Runs with MACE-MPA-0 in MACE are used to find the biaxial strain in the (001) plane at which the volume per atom of SnSiO4 (Pc) equals 16.02 Å³ within 0.05 Å³. Calculations are available only at the following settings: -2, -1, 0, +1 and +2 %.

At 0 %, the result is 16.30 Å³.
So far the result is too high. It is known that stretching a crystal usually gives it more volume. The search therefore continues with -1 % and obtains 16.05 Å³.
The search is complete, since the result now meets the target of 16.02 Å³ within the tolerance. It used two runs.